At which thickness of a film with (10-10) faces does the surface energy of AlAs (wurtzite) come to 0.648 J/m², within 0.004 J/m²? The question is addressed by calculations with PBE, carried out in GPAW with local orbitals. Because the runs were restricted to 3.5, 7, 10.5 and 14 Å, intermediate settings are not considered here.

For the first run, at 3.5 Å, the value obtained is 0.561 J/m². Because the opening run at the extreme end of the range already produced a value below the target, the search could move in one direction only. At 10.5 Å the result was 0.658 J/m². The runs at 3.5 Å and 10.5 Å fall on either side of the target. A run at 7 Å, between them, gives 0.647 J/m². With this value inside the tolerance, no further runs are needed.